**AuPd3 (Cu3Au type): locating the biaxial strain in the (110) plane that yields a chosen in-plane stress**

For AuPd3 (Cu3Au type), the biaxial strain in the (110) plane is sought at which the in-plane stress equals -2.6 GPa to within 0.5 GPa. The in-plane stress is calculated with PBE using VASP 6.6.1. Only the settings -2, -1, +1 and +2 % were available for the calculations.

Starting at -2 %, the calculation yielded -4.4 GPa. It is known that more stretching needs more tensile stress. As the present value is too low, the search moved to +1 %, which gave 2.3 GPa. According to a linear estimate based on the last two runs, the target lies at about -1.2 %. The nearest possible setting is -1 %, and it gave -2.3 GPa. The target is thus met within the tolerance, and the search concludes.